The aim was to find the biaxial strain in the (001) plane at which the Fermi velocity of ScH2 (fluorite) reached 5.859 ×10⁵ m/s, within 0.010 ×10⁵ m/s. This was determined by calculations with r2SCAN in VASP. The calculations were restricted to 0, +1, +2 and +3 %, and no other settings were available.

The initial setting was 0 %, for which 5.919 ×10⁵ m/s was obtained. Because the opening run sat at an extreme of the range and its result exceeded the target, the search continued from the one side left open. Setting +1 % was tried next and yielded 5.856 ×10⁵ m/s. As this was within the tolerance, the search stopped at that point. Interpolated between the runs, a value of exactly 5.859 ×10⁵ m/s corresponded to about +0.95 %.